The aim is to find the biaxial strain in the (0001) plane at which the volume per atom of CuPt (R-3m) reaches 13.32 Å³, within 0.02 Å³. Calculations with PBEsol in GPAW are used to answer this. Because the runs were restricted to -1, -0.5, 0, +0.5 and +1 %, intermediate settings are not considered here.

The search begins at 0 %, where the result is 13.47 Å³. As the result is too high and stretching a crystal usually gives it more volume, the search moves to -0.5 %. That run gives 13.39 Å³. The last two runs, joined by a straight line, point to roughly -0.94 %. Since -1 % is the nearest setting available, it is calculated next and gives 13.32 Å³. Since the target of 13.32 Å³ is met within the tolerance, the search stops here.